# Looking for the right minimum direct gap among crystals that contain arsenic

Out of 10 crystals that contain arsenic, which one comes to a minimum direct gap of 1.17 eV, within 0.04 eV? We check the candidates one after another with revPBE in VASP. The atomic positions and cell shapes come from an earlier relaxation with PBEsol. The table below gives the mean atomic mass, which is known for all candidates:

| candidate | structure | mean atomic mass (u) |
|---|---|---|
| Ga2AsP | Pm | 61 |
| Sr2Zn3As2O2 | I4/mmm | 61 |
| LiCr4AsO8 | I-4m2 | 30 |
| Al2AsP | Pm | 40 |
| GaAs | zinc blende | 72 |
| Ga3As2P | Imm2 | 65 |
| GaAlAs2 | Cm | 62 |
| In2AsP | Pm | 84 |
| Ga7As3P4 | R3 | 60 |
| Al2AsP | R3m | 40 |

Past results for crystals that contain arsenic point the way, since a higher mean atomic mass in these crystals has mostly come with a smaller minimum direct gap. First up is In2AsP, and its minimum direct gap is 0.19 eV. That falls short of the target, which points to a lower mean atomic mass. The choice is Ga7As3P4, with a mean atomic mass of 60 u, and it comes out at 1.37 eV. The last two results, joined by a straight line, reach the target at a mean atomic mass of about 64 u. Among the remaining crystals, Ga3As2P is nearest with 65 u, giving 1.00 eV. The linear estimate from the last two results is a mean atomic mass of about 63 u. That makes GaAlAs2, with 62 u, the nearest remaining match, and it gives 1.06 eV. The value lies below the target. A crystal with a lower mean atomic mass should help, so Ga2AsP (61 u) is next, giving 1.15 eV. This crystal fits the target of 1.17 eV, and the search ends here.